Using VASP 6.6.1 with r2SCAN, several runs were made to find the share of Ta replaced by Nb at which Ta2O5 (Pbam) has a lattice parameter b of 12.02 Å, allowing a difference of 0.01 Å. Only a fixed set of settings is available for the runs, namely 0, 25, 50, 75 and 100 %.

The value at 25 %, the first setting tried, is 12.05 Å.

The result lies above the target, but with only one run it is not clear which way to move. A second run at 0 % gives 12.02 Å.

This result is close enough to the target of 12.02 Å, and the search stops after two runs.